At which pressure does the lattice parameter a of Si7SnC8 (Cm) reach 21.3053 Å, within 0.0100 Å? We answer this with a series of PBEsol calculations in GPAW. Only the settings 0, 3, 6 and 9 GPa were available for the calculations, and any answer must be drawn from them.

Starting at 9 GPa, the calculation returns 21.0270 Å. The value so far was too low. Because pressure usually shortens the lattice parameters, the next run used 6 GPa, which gave 21.1145 Å. A straight line through the last two runs reaches the target at about -0.5 GPa. The nearest available setting is 0 GPa, which gives 21.3050 Å. The result falls within the tolerance, which ends the search after three runs.